We search 13 crystals that contain magnesium for a static permittivity of 9.3, within 0.4, using PBEsol calculations in Quantum ESPRESSO, one candidate after another.

From earlier calculations, the band gap is already known for each candidate:

| candidate | band gap (eV) |
|---|---|
| Mg2ZnO3 (P-3m1) | 3.09 |
| Mg2SiSnN4 (I-4) | 2.10 |
| Mg3H3N (Pm-3m) | 3.15 |
| MgZnCdS3 (P3m1) | 1.67 |
| LaMg2Te3F (P-6m2) | 1.40 |
| MgAl2O4 (spinel) | 5.23 |
| Mg3CdF8 (C2/m) | 5.17 |
| MgO (zinc blende) | 3.51 |
| LiMgAlF6 (P312) | 7.61 |
| Mg2ZnO3 (Immm) | 2.84 |
| RbMgHBr2 (Pmmm) | 3.91 |
| CaMg2Sb2 (P-3m1) | 0.70 |
| Mg3PbSe4 (P-43m) | 1.34 |

For crystals that contain magnesium, the band gap and the static permittivity mostly move in opposite directions in earlier results, with a larger band gap going with a lower static permittivity. The choice below follows this. First, MgZnCdS3 is calculated, giving 8.6. Since the result is too low, we pick a crystal with a smaller band gap, namely Mg3PbSe4 (1.34 eV), and get 9.2. Here the search ends, since this is the crystal we wanted.